## Screening crystals of space group R3m by maximum zone-centre phonon frequency without LO shift

Candidates: 10 crystals of space group R3m. Target maximum zone-centre phonon frequency without LO shift: 488.4 cm⁻¹, within 20.0 cm⁻¹. Method: PBEsol in VASP, one candidate at a time. Earlier calculations give the bulk modulus of each candidate:

| candidate | bulk modulus (GPa) |
|---|---|
| Al3BAs4 | 79.2 |
| Al3Ga2SbAs4 | 65.8 |
| In4Sb2AsP | 49.5 |
| GaBN2 | 245.6 |
| MgZnCd2S4 | 63.2 |
| VInC2 | 148.1 |
| NaAsTeSe | 39.1 |
| NaSbTeSe | 34.9 |
| In2PN | 86.3 |
| Al3GaInSb5 | 50.8 |

Among crystals of space group R3m, a higher bulk modulus mostly goes with a higher maximum zone-centre phonon frequency without LO shift. Earlier results show this. The choice of candidate follows it. First up: GaBN2, with a calculated maximum zone-centre phonon frequency without LO shift of 1067.4 cm⁻¹. The result exceeds the target. So the search moves to a lower bulk modulus, picking VInC2 (148.1 GPa). The result is 823.4 cm⁻¹. Too high. Al3Ga2SbAs4, with a lower bulk modulus of 65.8 GPa, comes next. It yields 374.4 cm⁻¹. A straight line through the last two results puts the target at a bulk modulus of about 86.7 GPa. Of the remaining candidates, In2PN comes nearest, at 86.3 GPa. It gives 485.3 cm⁻¹. This is the crystal sought. The search ends.